The task is to find the strain along [100] under uniaxial stress at which MnFeNiPt (Pmmm) has a net spin moment per atom of 1.83 μB, to within 0.01 μB. The calculations use PBE in GPAW 26.7.0. The calculations can be set up for the following settings and no others: -3, -1.5, 0, +1.5 and +3 %.

The search begins at 0 %, with a result of 1.78 μB. This is too low, and one run does not show which way to go. A second run at +3 % gives 1.74 μB. The linear estimate from the last two runs is about -3.8 %. We use the closest setting, -3 %, and get 1.83 μB. This falls within the tolerance. The search is complete after three runs.